For Ti2TaMoSi4 (Pmm2), we search for the biaxial strain in the (001) plane that gives a mean nearest-neighbour distance of 2.5853 Å within 0.0020 Å, using PBEsol in SIESTA 5.4.2. For this question, the data set offers runs at -1.5, -0.75, 0, +0.75 and +1.5 % and nowhere else.

The first run, at +0.75 %, gives 2.6214 Å. So far the result is too high. Because stretching a crystal usually moves its atoms apart, the next run uses -0.75 % and obtains 2.5971 Å.

A linear estimate from the last two runs puts the target near -1.48 %. We run at -1.5 %, the closest setting available, and obtain 2.5860 Å. The target, 2.5853 Å, is reached within the tolerance, and the search stops.